This entry tracks a search over biaxial strain in the (010) plane for Hf2TiNb2N5 (Immm). The target is a density of 9.98 g/cm³ within 0.02 g/cm³, and each run uses PBEsol in VASP. We can run at 0, +0.75, +1.5 and +2.25 %, with nothing in between.

At 0 %, the first calculation returns 10.34 g/cm³. Result too high at this point. It is known that stretching a crystal usually lowers its density. Following that, +0.75 % was tried and gave 10.21 g/cm³. Drawing a straight line through the two latest results puts the target at about +2.08 %, so +2.25 % is used as the nearest available setting. Result: 9.97 g/cm³. Close enough to 9.98 g/cm³. Done after three runs.